The aim is to find which of 15 crystals that contain sulfur has a maximum atomic spin moment of 3.2 μB to within 0.1 μB. Candidates are taken one at a time and calculated with PBEsol in VASP 6.6.1.

We start from results that are already available. Earlier calculations give the following values of density of states near the Fermi level for the candidates.

```
candidate	structure	DOS within 0.2 eV of the Fermi level (states/eV per atom)
CrNiTeS	P3m1	0.58
RuPbSO3	Amm2	0.71
VS	rock salt	1.43
CoCu2SnS4	I-42m	0.47
NiCu2SnS4	I-4	0.71
BaMnSO2	P4/mmm	0.56
MnFeSeS	R3m	0.49
Mn2NiS4	C2/m	0.72
Fe3S4	C2/m	0.72
Cr2NiS4	C2/m	0.51
FeSbTe2S2	P-6m2	0.65
CaMn2S3	P-3m1	0.41
MnCu2PbS4	I-42m	0.34
La2FeSnS6	Fm-3m	0.61
BaCrTeS	Pmm2	0.31
```

In crystals that contain sulfur, as earlier results show, the maximum atomic spin moment mostly decreases as the density of states near the Fermi level becomes higher. This served as our guide in the search.

The first candidate is VS, and its maximum atomic spin moment comes out as 1.4 μB. The result is below the target. We therefore pick Mn2NiS4, whose density of states near the Fermi level is lower at 0.72 states/eV per atom, and obtain 1.1 μB. With Mn2NiS4 the value went the wrong way, contrary to the rule of thumb. This shows that the density of states near the Fermi level alone does not decide the result, and the search goes on. To bring the value up, we take BaCrTeS, which has a lower density of states near the Fermi level (0.31 states/eV per atom). This gives 3.5 μB. The next candidate is chosen with a straight line through the last two results, which meets the target at a density of states near the Fermi level of about 0.36 states/eV per atom. This is closest to MnCu2PbS4 (0.34 states/eV per atom), which gives 3.1 μB. Since this crystal meets the target, we stop here.